Aim: find the biaxial strain in the (11-20) plane at which AlB3N4 (P3m1) has a density of 3.360 g/cm³ (tolerance 0.010 g/cm³). Method: PET-MAD-S 1.6, run in UPET 0.3.1. Calculations are limited to the settings -2, -1, 0, +1 and +2 %.

Began at 0 % and got 3.413 g/cm³. As the value is too high and stretching a crystal usually lowers its density, the search moves to +1 %. This gives 3.356 g/cm³.

That meets the target of 3.360 g/cm³ within tolerance. No further runs needed. By interpolation between the runs, the setting for exactly 3.360 g/cm³ is about +0.93 %.